**Target surface energy: candidates among films that contain indium**

Among 14 films that contain indium, we look for a surface energy of 1.27 J/m² within 0.03 J/m², calculating one candidate after another with PBE in SIESTA.

Earlier calculations already provide the mean nearest-neighbour distance for every candidate, listed here.

| candidate | crystal structure | film | mean nearest-neighbour distance (Å) |
|---|---|---|---|
| ScInN2(110) | P4/mmm | 9.2 Å | 2.24 |
| In2AsP(11-20) | R3m | 8.6 Å | 2.60 |
| InCuO2(10-10) | R-3m | 5.7 Å | 1.90 |
| In2Pt(111) | antifluorite | 11.2 Å | 2.80 |
| YInN2(110) | P4/mmm | 7.2 Å | 2.36 |
| InSb(110) | zinc blende | 9.4 Å | 2.87 |
| InAuSn(001) | C2/m | 11.6 Å | 2.88 |
| GaInAsN(11-20) | P3m1 | 7.6 Å | 2.12 |
| In3Ru(001) | P4_2/mnm | 10.8 Å | 2.73 |
| InN(110) | zinc blende | 3.5 Å | 2.10 |
| In3SbP2(11-20) | P3m1 | 6.6 Å | 2.64 |
| InP(10-10) | wurtzite | 3.6 Å | 2.55 |
| Li2LuIn(110) | Heusler | 7.2 Å | 2.86 |
| InTe(100) | I4/mcm | 4.3 Å | 3.06 |

Among films that contain indium, a larger mean nearest-neighbour distance has mostly gone with a lower surface energy in earlier results, and the search uses this as a guide.

We begin with InSb(110), which gives 0.38 J/m².

To raise the value, the next candidate has a smaller mean nearest-neighbour distance. This is InCuO2(10-10) at 1.90 Å, giving 1.25 J/m².

This crystal falls within the tolerance and is therefore the match. The search took two runs.